Calculations with PBEsol in VASP were used to find the thickness of a film with (100) faces that brings the density of states near the Fermi level of Si2GeC (P-4m2) to 0.135 states/eV per atom within 0.008 states/eV per atom. Within this data set, the setting takes the values 5.2, 8.7, 12.2 and 15.6 Å only.

The search starts at 15.6 Å, with a result of 0.111 states/eV per atom. An end setting was used first and its value is too low. Only one side is left to search, and 12.2 Å comes next, with 0.132 states/eV per atom. The deviation from the target of 0.135 states/eV per atom is within the tolerance, and the search ends after two runs.